# The bulk modulus of crystals of space group Cm and the search for a set value

Which of 12 crystals of space group Cm has a bulk modulus of 92.31 GPa, within 5.00 GPa? We calculate the bulk modulus with PET-OMat-S in UPET, one candidate at a time.

From earlier calculations, the volume per atom of each candidate is known:

| candidate | volume per atom (Å³) |
|---|---|
| Si10GeC | 18.71 |
| VW4Si7Ge3 | 14.05 |
| Si8SnC3 | 17.45 |
| In5Sb2AsP2 | 30.86 |
| Mg2Cd2TeSe3 | 30.00 |
| YSc2AlIn2N6 | 14.86 |
| Ta3Te5Se | 25.60 |
| Al2Sb6PN7 | 16.97 |
| SiGeSn2 | 28.87 |
| Co3SiSn3 | 17.02 |
| Zn3CdHgTe5 | 32.18 |
| Fe3CoNi3 | 11.18 |

Earlier results for crystals of space group Cm give a useful rule. A larger volume per atom mostly comes with a lower bulk modulus. So the volume per atom guides the choice.

The first candidate is Zn3CdHgTe5. Its bulk modulus comes out at 38.51 GPa. This is too low. So the next crystal should have a smaller volume per atom. We take Ta3Te5Se, with volume per atom 25.60 Å³. It gives 49.23 GPa. Too low. We move to a smaller volume per atom and pick Si10GeC, whose volume per atom is 18.71 Å³. This gives 90.38 GPa. So this is the crystal we were looking for.